We look for the biaxial strain in the (11-20) plane that brings the in-plane stress of GeSn2Te3 (P-3m1) to -1.1 GPa (tolerance 0.2 GPa), calculating with r2SCAN in the unnamed code. The calculations can be run at -2, -1, +1 and +2 % and at no other settings.

The search begins at +2 %, with a result of 1.9 GPa.

So far the result is too high. It is known that more stretching needs more tensile stress, so -1 % is the next setting to try. It gives -1.1 GPa.

That meets the target of -1.1 GPa: at -1 %, the result is -1.1 GPa, after two runs.